**A target longitudinal speed of sound among crystals that contain carbon**

Task: pick out, from 14 crystals that contain carbon, one with a longitudinal speed of sound of 10.5 km/s (within 0.2 km/s). The longitudinal speed of sound comes from PET-OMAD-S runs in UPET, one crystal per run.

The table below gives the known mean atomic mass of each candidate.

<table>
<tr><th>candidate</th><th>mean atomic mass (u)</th></tr>
<tr><td>Ta2NbVC4 (Pmm2)</td><td>69.22</td></tr>
<tr><td>HfWC (P3m1)</td><td>124.78</td></tr>
<tr><td>Ta5NbC6 (C2/m)</td><td>89.14</td></tr>
<tr><td>Ti2VC3 (Immm)</td><td>30.45</td></tr>
<tr><td>Hf4CN3 (C2/m)</td><td>96.00</td></tr>
<tr><td>Si5Ge3C2 (I-4m2)</td><td>38.23</td></tr>
<tr><td>YMg2AsC (P4mm)</td><td>44.89</td></tr>
<tr><td>Ta5NbC3 (P31m)</td><td>114.85</td></tr>
<tr><td>TaNb2W3C5 (Cm)</td><td>88.94</td></tr>
<tr><td>Ga2CS (R3m)</td><td>45.88</td></tr>
<tr><td>Ta3NbSiC3 (Immm)</td><td>87.48</td></tr>
<tr><td>Mo6C5 (C2/m)</td><td>57.80</td></tr>
<tr><td>YMg2PC (P4mm)</td><td>36.10</td></tr>
<tr><td>SiC (Imm2)</td><td>20.05</td></tr>
</table>

We use a rule from earlier results for crystals that contain carbon. A higher mean atomic mass usually comes with a lower longitudinal speed of sound. This guides the choice. First up is Hf4CN3, with a result of 5.9 km/s. The value falls short. We choose SiC next, since its mean atomic mass, 20.05 u, is lower. It gives 10.6 km/s. So this crystal is the one sought. We stop here.